## Finding a target bulk modulus among crystals that contain hafnium

Target: a bulk modulus of 45.88 GPa ± 7.00 GPa, among 15 crystals that contain hafnium. Each bulk modulus is calculated individually with MACE-MPA-0+D3(BJ) in MACE.

Known values of formation energy from earlier calculations are collected here for all candidates.

| candidate | formation energy (eV/atom) |
|---|---|
| Hf2Se3S (Pm) | -1.4633 |
| Zr3HfS8 (C2/c) | -1.5311 |
| HfSn2Se6 (C2/m) | -0.7022 |
| BaHf2PbO6 (Pmm2) | -3.2041 |
| ZrHfTi6O16 (P1) | -3.3058 |
| CeHfO4 (P4/mmm) | -3.6618 |
| HfSeS (P3m1) | -1.5409 |
| HfTiPb2O6 (Amm2) | -2.6489 |
| Zr3Hf3SN6O2 (Cm) | -2.0720 |
| Zr2HfSiO8 (I-4) | -3.4749 |
| HfTiAl4O10 (Amm2) | -3.2979 |
| Ba3HfTi2O9 (Amm2) | -3.4173 |
| Hf2Sn2Se3S5 (Cm) | -1.0405 |
| Zr2Hf3S10 (P-3m1) | -1.6747 |
| ZrHf2Ti2S10 (C2) | -1.5527 |

Previous results for crystals that contain hafnium show formation energy and bulk modulus moving in opposite directions in most cases, with a higher formation energy usually paired with a lower bulk modulus. This guides the selection.

First, Hf2Se3S is calculated, giving a bulk modulus of 36.36 GPa.

That is too low, so a crystal with a lower formation energy comes next: HfSeS, with a formation energy of -1.5409 eV/atom. It gives 35.92 GPa.

This runs against the rule of thumb. The result for HfSeS lies further from the target, so the formation energy does not tell the whole story. Since the value is too low, we choose Zr2Hf3S10, whose formation energy is lower at -1.6747 eV/atom. The result is 46.10 GPa.

This crystal meets the target of 45.88 GPa within tolerance, so the search stops.